The pressure at which the mean nearest-neighbour distance of CsBiF4 (R-3m) reaches 2.412 Å, within 0.003 Å, was determined from CHGNet 0.3.0 calculations performed with the chgnet package. No runs are possible at settings other than 0, 1.5, 3 and 6 GPa.

A value of 2.442 Å resulted from the initial run at 0 GPa. The value obtained so far was too high. Since pressure usually brings the atoms closer together, the search moved to 1.5 GPa, which gave 2.427 Å.

Linear estimation from the last two runs gives approximately 3.0 GPa. The calculation was therefore performed at 3 GPa, the nearest setting available, and gave 2.413 Å. The target of 2.412 Å is thus met within the tolerance, and the search was concluded after three runs.

All runs described above are listed in the following table in the order in which they were performed.

```
pressure (GPa)  mean nearest-neighbour distance (Å)
0                                             2.442
1.5                                           2.427
3                                             2.413
```